# Finding the biaxial strain in the (001) plane at which ZnSe (zinc blende) reaches a target density

We look for the biaxial strain in the (001) plane that brings the density of ZnSe (zinc blende) to 5.34 g/cm³ (tolerance 0.01 g/cm³), using Stillinger-Weber in LAMMPS. Runs are possible only at -3, -1.5, 0, +1.5 and +3 %.

We start at 0 % and get 5.26 g/cm³.

With the value too low, the search turns to -1.5 %, because stretching a crystal usually lowers its density. The run gives 5.34 g/cm³.

With this result inside the tolerance, the search ends. It takes two runs in all.